### Tuning BaTiO3 (P4mm) to a wanted volume per atom by varying the pressure

At what pressure does BaTiO3 (P4mm) reach a volume per atom of 12.42 Å³, to within 0.03 Å³? Calculations with PBEsol in Quantum ESPRESSO 7.5 can settle this. You can't pick an arbitrary value here. Runs are possible only at 0, 2, 4 and 8 GPa.

The first run, at 0 GPa, gives 12.75 Å³.

At this point the result is too high. The physics helps here: pressure lowers the volume per atom. So 2 GPa is the sensible next step, and it returns 12.56 Å³.

A linear estimate from the last two runs says about 3.5 GPa. So the next run is at 4 GPa, the nearest available, giving 12.40 Å³.

That is within the tolerance, so the search stops here.